At which biaxial strain in the (0001) plane does ZrHfSe3S (P3m1) reach a strain normal to the plane of 0.530 %, to within 0.060 %? This is settled by PBE+D3(BJ) calculations run in VASP 6.6.1. Available settings for the runs: -1.5, -0.75, +0.75 and +1.5 %, and no others.

The search starts at −0.75 %, which gives 0.292 %.

Because a crystal that is stretched in a plane usually gets thinner across it, a value that is too low means stepping toward −1.5 %. Result: 0.569 %. Close enough to 0.530 %. Done after two runs.